We are looking for a crystal among 14 crystals that contain titanium with a mean nearest-neighbour distance of 2.65 Å, give or take 0.03 Å. Each candidate is calculated in turn with MACE-MPA-0 in MACE. Known mean atomic mass of the candidates:

| candidate | mean atomic mass (u) |
|---|---|
| Ti2NiMo3 (Cm) | 73.71 |
| CaTiSnPbO6 (F-43m) | 50.98 |
| Ti8Si5Ge3 (Pm) | 46.33 |
| Ba3Hf2TiO9 (P-3m1) | 64.06 |
| HfTiO4 (F-43m) | 48.39 |
| MgTi4NiO8 (F-43m) | 28.75 |
| TiNbNi2Si4 (P2/m) | 46.31 |
| ZrTiGe2O8 (P2) | 34.36 |
| TiCO4 (F-43m) | 20.65 |
| HfTi2N3 (C2/m) | 52.71 |
| KTi2BiSe6 (P4/mmm) | 81.76 |
| LiTiO2 (I4_1/amd) | 21.70 |
| Ti2CoNiO6 (R3) | 30.94 |
| ZrTi2NbSi4 (Pm) | 49.03 |

To choose among the candidates, we lean on earlier results for crystals that contain titanium. In those, a higher mean atomic mass mostly came with a larger mean nearest-neighbour distance.

Our first calculation is for TiNbNi2Si4. The result is 2.41 Å.

The result is below the target, so we move to a higher mean atomic mass and try Ba3Hf2TiO9, at 64.06 u. It gives 2.22 Å.

The result for Ba3Hf2TiO9 moved away from the target, against the rule of thumb, so the mean atomic mass is not all that counts here. We carry on with the search. Since that falls short, we go for a higher mean atomic mass. KTi2BiSe6, with a mean atomic mass of 81.76 u, gives 2.70 Å.

A straight line through the last two results puts the target at a mean atomic mass of about 79.92 u. Of the candidates left, Ti2NiMo3 comes nearest (73.71 u), and it gives 2.64 Å.

This is close enough to the target of 2.65 Å, so the search ends with this crystal after four runs.